In this section, 10 point defects in crystals that contain arsenic were searched for one with a change in volume per atom of −2.2 % to within 0.3 %. The runs were made one after another with r2SCAN in VASP.

Earlier calculations had already given the distance to the site's neighbours for every candidate. These values are collected below.

```
candidate	crystal structure	defect	mean distance to neighbours (Å)
AlIn3Sb2As2	C2	25% Si	2.5654
CdPd5As	P4/mmm	Pb-doped, cell of 28 atoms	2.6527
In6AsN5	R3	16.7% Ti	1.9687
Al2AsP	P-4m2	25% Te	2.7016
AlAs	zinc blende	Se-doped, cell of 32 atoms	2.5627
MoSiAs	P4/nmm	Al-doped, cell of 24 atoms	2.5661
Na5Cd2As3	I4/mmm	20% Ba	3.4089
Ga4SbAs3	R3m	Te-doped, cell of 32 atoms	2.7163
Al3AsPN	P3m1	Si-doped, cell of 24 atoms	2.3578
In2AsP	P2_13	25% Te	2.9438
```

For point defects in crystals that contain arsenic, earlier work had found that the change in volume per atom tended to be larger when the distance to the site's neighbours was larger. This served as a guide in choosing candidates.

For In2AsP with 25% Te, the first candidate, the change in volume per atom was 4.8 %.

Too high a value led to Si-doped Al3AsPN, whose distance to the site's neighbours of 2.3578 Å was smaller. The calculation gave 0.8 %.

Since the result was too high, the search moved to In6AsN5 with 16.7% Ti, a crystal with a smaller distance to the site's neighbours of 1.9687 Å. Its value was −2.1 %.

This crystal matched the target, and the search was complete after three runs.